Which of the crystals of space group Pm-3m has the required volume per atom

Problem: find one of 8 crystals of space group Pm-3m with a volume per atom of 38.82 Å³, allowing 0.60 Å³. Calculations use PBE in VASP 6.6.1, one candidate at a time. Each candidate's mean atomic mass, known in advance, is given below.

| candidate | mean atomic mass (u) |
|---|---|
| BiO4 | 54.60 |
| LuAl3N4 | 38.99 |
| WSe4 | 99.94 |
| Li3ReBi | 83.20 |
| MoH6 | 14.57 |
| Na4WGe3 | 61.71 |
| HfPb3I3 | 168.68 |
| PdIr3B | 138.78 |

For crystals of space group Pm-3m, earlier results indicate that the volume per atom is mostly larger where the mean atomic mass is higher. The choice of candidates follows this trend.

We begin with Na4WGe3 and obtain 24.92 Å³. The result falls short of the target. We therefore choose PdIr3B, whose mean atomic mass is higher (138.78 u), and obtain 13.90 Å³. This departs from the rule of thumb, since the result for PdIr3B moved away from the target. The mean atomic mass is not all that counts. The search continues. With the result too low, I turned to HfPb3I3, which has a higher mean atomic mass (168.68 u), and obtained 38.55 Å³. The condition is satisfied, and the search is complete after three runs.